Using PBEsol in GPAW 26.7.0, the density of states near the Fermi level is calculated for one candidate after another, in order to find which of 16 films with (010) faces reaches 0.709 states/eV per atom within 0.030 states/eV per atom. For each candidate, the mean nearest-neighbour distance has already been calculated. The values are as follows.

```
candidate	crystal structure	film	mean nearest-neighbour distance (Å)
TaAgW3(010)	Cm	9.1 Å	2.66
WMoO4(010)	Cmmm	10.5 Å	1.94
Ta2VW3(010)	Cmmm	9.0 Å	2.67
Cu2GeSe3(010)	Imm2	11.7 Å	2.34
HfGe2(010)	Cmcm	22.1 Å	2.69
Si2Ge3C(010)	Cm	5.4 Å	2.08
W2MoSi4Ge2(010)	C2/m	6.9 Å	2.55
TaNb(010)	Cmmm	11.6 Å	2.78
SiGeP2(010)	Cm	8.6 Å	2.31
FeCo(010)	Cmmm	15.9 Å	2.41
Ni2SiGe(010)	Pmn2_1	15.8 Å	2.30
PtIrSi2(010)	Pmc2_1	18.1 Å	2.39
PdPtGe2(010)	Pmc2_1	6.1 Å	2.45
Si4GeC(010)	Imm2	7.2 Å	2.12
TiAl5AgW2(010)	Fmm2	13.5 Å	2.62
MnFeB2(010)	Pmc2_1	12.1 Å	1.94
```

Among films with (010) faces, a larger mean nearest-neighbour distance has in earlier results mostly gone with a higher density of states near the Fermi level, and the search is guided accordingly. For Ni2SiGe(010), the first candidate, the calculation gives 0.437 states/eV per atom. The value is too low. Taking PdPtGe2(010) next, whose mean nearest-neighbour distance is 2.45 Å and thus larger, gives 0.485 states/eV per atom. The result lies below the target. The next choice is therefore TaAgW3(010), whose mean nearest-neighbour distance of 2.66 Å is larger. Its result is 0.809 states/eV per atom. The last two results, joined by a straight line, point to a mean nearest-neighbour distance of about 2.60 Å. The nearest candidate left is TiAl5AgW2(010) (2.62 Å), which gives 0.706 states/eV per atom. This crystal therefore satisfies the condition, and the search ends after four runs.